The task is to find, among 13 crystals of space group Pmm2, a crystal whose Young's modulus is 310.63 GPa to within 10.00 GPa. I run PET-MAD-S 1.6 calculations in UPET 0.3.1 for one candidate after another.

The table shows the volume per atom of the candidates, taken from earlier calculations.

```
candidate    volume per atom (Å³)
WMoSiN                     12.764
TaRuP2                     14.585
WMoSiC                     12.920
Pb5C3                      23.286
GaCuSeS                    20.169
AlGa3Sb2As2                25.844
Al4AsP3                    21.094
Al3GaBiSb3                 30.067
GaInBiAs                   30.127
TaMoN2                     10.433
Ga2InSbAsP                 25.457
ZrTiMo2N4                  10.267
AlGaSbN                    18.246
```

Within crystals of space group Pmm2, the earlier data show that a larger volume per atom usually means a lower Young's modulus. This guides which crystal I look at next.

I begin the search with Al4AsP3 and obtain a Young's modulus of 114.19 GPa. The result lies below the target. Next I take ZrTiMo2N4, with a smaller volume per atom of 10.267 Å³, and obtain 392.19 GPa. A linear estimate based on the last two results points to a volume per atom of about 13.443 Å³. With 12.920 Å³, WMoSiC is the closest candidate left. It gives 261.23 GPa. The linear estimate from the last two results is a volume per atom of about 11.919 Å³. Among the remaining crystals, WMoSiN with 12.764 Å³ is nearest, and its result is 306.73 GPa. This candidate is the one I wanted, found after four runs.